Finding the biaxial strain in the (001) plane that gives K4Ag2BiAs (Amm2) a target minimum direct gap

This search looks for the biaxial strain in the (001) plane that brings the minimum direct gap of K4Ag2BiAs (Amm2) to 1.758 eV, to within 0.010 eV, using HSE06@PBE calculations in GPAW. These calculations start from structures relaxed with another method, PBEsol. The workflow accepts -1.5, 0, +1.5 and +3 % as settings and no others.

The first run, at 0 %, gives 1.827 eV. With one result too high and no direction known, the next run goes to -1.5 %. It gives 1.876 eV. The last two runs define a straight line that meets the target at about +2.1 %. The nearest possible setting, +1.5 %, yields 1.757 eV. This is within the tolerance of the target, and the search ends after three runs.